Matching a target maximum gap near the Fermi level within point defects in crystals that contain barium

We search among 8 point defects in crystals that contain barium for a crystal with a maximum gap near the Fermi level of 2.964 eV, within 0.100 eV. We calculate the maximum gap near the Fermi level for one candidate at a time with PBE in the unnamed plane-wave code.

Earlier calculations provide the change in volume per atom of each candidate, listed in the following table.

| candidate | crystal structure | defect | change in volume (%) |
|---|---|---|---|
| BaTiO3 | P6_3/mmc | Ni-doped, cell of 30 atoms | -1.57 |
| Ba2SrHf3O9 | Cmmm | F-doped, cell of 30 atoms | 0.54 |
| Ba2LaSbO6 | R-3 | P-doped, cell of 40 atoms | 3.33 |
| BaBe3O4 | P-62c | F-doped, cell of 64 atoms | 0.52 |
| BaTi2PbO6 | Imm2 | 12.5% Fe | -0.21 |
| KBa4Sb3O | Fmmm | La-doped, cell of 36 atoms | -1.36 |
| Ba2ZrHfO6 | P4/mmm | Cd-doped, cell of 40 atoms | -0.17 |
| Ba2NaCu2AgO4 | P-1 | Pd-doped, cell of 30 atoms | 1.04 |

The choice follows a trend from earlier results: among point defects in crystals that contain barium, a larger change in volume per atom mostly comes with a larger maximum gap near the Fermi level.

1. F-doped Ba2SrHf3O9 comes first, with a calculated maximum gap near the Fermi level of 3.688 eV.
2. To bring the value down, we move to BaTi2PbO6 with 12.5% Fe, which has a smaller change in volume per atom (-0.21 %). Its result is 0.686 eV.
3. A linear estimate from the last two results places the target near a change in volume per atom of 0.36 %. The nearest remaining candidate, F-doped BaBe3O4 with 0.52 %, yields 3.538 eV.
4. From a straight line through the two most recent results, the target corresponds to a change in volume per atom of about 0.37 %. The closest remaining crystal is Cd-doped Ba2ZrHfO6 (-0.17 %), with a result of 2.436 eV.

The search ends here without a match. Taken together with the rule that guides the search, the results so far place the wanted crystal at a change in volume per atom between -0.17 % and 0.52 %, yet none of the untried candidates lies in that range. The closest result is that of Cd-doped Ba2ZrHfO6, with 2.436 eV.